Problem: at which share of P replaced by As does the lattice parameter a of In2SbP (P3m1) reach 4.53 Å, within 0.01 Å? Calculations with PBE in VASP 6.6.1 answer this. The set of settings for which results can be obtained is limited to 0, 25, 50, 75 and 100 %.

A first calculation at 25 % returns 4.46 Å. Since the value is below the target and one run gives no direction, the next run is at 0 %. The result is 4.44 Å.

The step was in the wrong direction. At 50 %, on the other side, the value is 4.48 Å. The step was in the right direction but too small. At 100 %, further along, the value is 4.53 Å. The result lies within the tolerance, and the search stops here, after four runs.